The task is to find a crystal with a band gap of 2.5 eV, within 0.1 eV. There are 8 crystals that contain strontium to choose from. We calculate them one by one with TASK in VASP 6.6.1. The crystal structures were relaxed beforehand with PBEsol.

The mean atomic mass is already known for every candidate. The table lists it.

\begin{tabular}{lrr}
\hline
candidate & structure & mean atomic mass (u) \\
\hline
SrTiO3 & R3c & 37 \\
SrZrO3 & R3c & 45 \\
Sr3As2 & R-3c & 83 \\
Sr3As2 & Fdd2 & 83 \\
Sr3As2 & Immm & 83 \\
SrHfO3 & R-3c & 63 \\
SrO & rock salt & 52 \\
SrTiO3 & Amm2 & 37 \\
\hline
\end{tabular}

Earlier results hold a useful hint for crystals that contain strontium. Those with a higher mean atomic mass tend to have a smaller band gap. So the mean atomic mass guides the search.

First we calculate SrHfO3. Its band gap is 5.6 eV. Too high. We need a higher mean atomic mass, so we take Sr3As2 (R-3c) (83 u). It gives 2.5 eV. So this is the crystal we were looking for.